**The formation energy of crystals that contain titanium: a screening study**

Which of 15 crystals that contain titanium has a formation energy of -0.632 eV/atom, within 0.100 eV/atom? The formation energy is calculated with PBEsol in CP2K 2026.2, one candidate at a time. Previously calculated values of mean nearest-neighbour distance are as follows.

```
candidate              mean nearest-neighbour distance (Å)
Sr2HfTiO6 (P4mm)                                    2.0965
CaTiO3 (P4mm)                                       1.9884
Ti2ZnPd (P4/mmm)                                    2.7017
HfTiO4 (I4_1/a)                                     1.8960
HfTiO4 (R-3m)                                       2.0912
Hf2TiN (Cmmm)                                       2.1570
Ti5Si3Ge2 (P2/m)                                    2.6983
TiAl3 (I4/mmm)                                      2.7092
SrCaTi2O6 (P4/mmm)                                  2.0929
TiW3C2N2 (P3m1)                                     2.1518
Ti3SnS8 (P-4)                                       2.2831
CaTi2S4 (I4_1/amd)                                  2.4508
ZrTiGe2O6 (I4mm)                                    1.9572
TiPtSn (half-Heusler)                               2.6857
Zr3TiRe8 (P3m1)                                     2.7153
```

Earlier results for crystals that contain titanium show that a larger mean nearest-neighbour distance mostly comes with a higher formation energy. This trend guides the choice of candidates.

The search starts with CaTi2S4, which gives -1.595 eV/atom. With the result too low, the search turns to a larger mean nearest-neighbour distance. Ti5Si3Ge2, with 2.6983 Å, gives -0.560 eV/atom. This lies inside the tolerance, which identifies this crystal as the one sought.